The question is which of 13 crystals of space group I-4m2 has a minimum optical phonon frequency of 85 cm⁻¹, within 4 cm⁻¹. The minimum optical phonon frequency is calculated with MACE-MPA-0 in MACE, one candidate at a time. Input data: the bulk modulus of each candidate, from earlier calculations.

\begin{tabular}{lr}
\hline
candidate & bulk modulus (GPa) \\
\hline
NbMnN & 119.5 \\
Al4GaP5 & 92.5 \\
HfNbSiGeO8 & 205.0 \\
Si2Sn & 71.1 \\
SmGa2FeNi & 73.6 \\
Si9Ge & 84.3 \\
GaIn2Sb3 & 43.7 \\
ZrHfGe2O8 & 193.9 \\
BaNiCuP2 & 71.6 \\
FeCoNi2 & 192.6 \\
ErTaO4 & 167.3 \\
LuCoCuP2 & 148.1 \\
Al3AsP2 & 93.4 \\
\hline
\end{tabular}

Among crystals of space group I-4m2, a higher bulk modulus mostly goes with a higher minimum optical phonon frequency. Earlier results show this. The search uses it as a guide.

GaIn2Sb3 is calculated first. It gives 45 cm⁻¹. The last result is too low. A crystal with a higher bulk modulus is next. This is Al3AsP2, with a bulk modulus of 93.4 GPa. It gives 116 cm⁻¹. A straight line through the last two results puts the target at a bulk modulus of about 71.7 GPa. Among those left, BaNiCuP2 comes nearest, at 71.6 GPa. It gives 78 cm⁻¹. The target should lie near a bulk modulus of 75.6 GPa, by a straight line through the last two results. SmGa2FeNi has 73.6 GPa, the nearest value left. The calculation gives 60 cm⁻¹. The step to SmGa2FeNi went the wrong way. The bulk modulus is therefore not the only factor. Since the value is too low, Al4GaP5 follows. Its bulk modulus of 92.5 GPa is higher. The calculation gives 88 cm⁻¹. The condition is fulfilled by this crystal. No further candidates are examined.